The question is which biaxial strain in the (110) plane brings the mean nearest-neighbour distance of Li (fcc) to 3.03 Å, within 0.01 Å. Calculations with r2SCAN in the unnamed code answer it. Runs are possible only at 0, +1.2, +2.4 and +3.6 %.

The search starts at 0 %. The result is 3.10 Å. The first setting lay at the edge of the range. The resulting value was too high. The search could only continue in one direction. It continued with +2.4 %. The value there is 3.03 Å. The target is met at +2.4 %, with 3.03 Å. In total, two runs were needed.